Calculations with PBE in CP2K, done for one candidate at a time, are used to find which of 8 films that contain molybdenum has a density of states near the Fermi level of 0.764 states/eV per atom, within 0.030 states/eV per atom.

Earlier calculations give the following values of mean nearest-neighbour distance for the candidates.

| candidate | crystal structure | film | mean nearest-neighbour distance (Å) |
|---|---|---|---|
| TiMoN2(11-20) | P-6m2 | 4.3 Å | 1.98 |
| Ni2Mo(001) | Immm | 11.4 Å | 2.54 |
| MoC(11-20) | WC type | 8.7 Å | 2.14 |
| WMoO4(010) | Cmmm | 7.0 Å | 1.94 |
| WMo(001) | Imma | 8.9 Å | 2.68 |
| Nb3Mo4(100) | C2/m | 10.1 Å | 2.68 |
| TiMo(010) | Cmmm | 7.0 Å | 2.68 |
| WMoSi2Ge2(010) | Amm2 | 7.0 Å | 2.55 |

Guiding the choice is a trend seen in earlier results for films that contain molybdenum: a larger mean nearest-neighbour distance mostly goes with a higher density of states near the Fermi level. The search begins with WMoO4(010), which gives 0.414 states/eV per atom. For MoC(11-20), chosen for its larger mean nearest-neighbour distance of 2.14 Å after a result that was too low, the calculation gives 0.460 states/eV per atom. Since the result is too low, the next candidate has a larger mean nearest-neighbour distance. Ni2Mo(001), with 2.54 Å, gives 1.089 states/eV per atom. After three runs, the search ends without a match. The results and the guiding rule place the mean nearest-neighbour distance of the wanted crystal between 2.14 Å and 2.54 Å, but no candidate not yet tried lies in that interval. Closest result: MoC(11-20), with 0.460 states/eV per atom.